## Which of the crystals of space group R3m has the wanted maximum zone-centre phonon frequency without LO shift

Out of 10 crystals of space group R3m, we want the one with a maximum zone-centre phonon frequency without LO shift of 428 cm⁻¹, within 20 cm⁻¹. Calculations use PBE in VASP 6.6.1 and treat one candidate at a time. The table below lists the mean nearest-neighbour distance for each candidate, taken from earlier calculations.

| candidate | mean nearest-neighbour distance (Å) |
|---|---|
| Mg2Zn2HgTe5 | 2.745 |
| AlGa2In2Sb5 | 2.739 |
| Al2In3As2P3 | 2.505 |
| Zn2BeHg2Te5 | 2.669 |
| Al4SbAs2P | 2.474 |
| RbTaO3 | 2.121 |
| AlBN2 | 1.650 |
| Ga2SbAs | 2.543 |
| GaAlN2 | 1.918 |
| NaAsSeS | 2.714 |

In earlier work on crystals of space group R3m, crystals with a larger mean nearest-neighbour distance mostly had a lower maximum zone-centre phonon frequency without LO shift. We rely on this trend, within crystals of space group R3m, to pick the next candidate.

1. The first calculation, for AlBN2, gives 1006 cm⁻¹.
2. That is too high, so the next candidate has a larger mean nearest-neighbour distance: Ga2SbAs, with 2.543 Å. It gives 239 cm⁻¹.
3. As the value falls short of the target, the next candidate is chosen with a smaller mean nearest-neighbour distance. This is RbTaO3 (2.121 Å), which yields 525 cm⁻¹.
4. The value exceeds the target, so Al4SbAs2P, with a larger mean nearest-neighbour distance of 2.474 Å, comes next and gives 423 cm⁻¹.

That makes it the crystal we set out to find.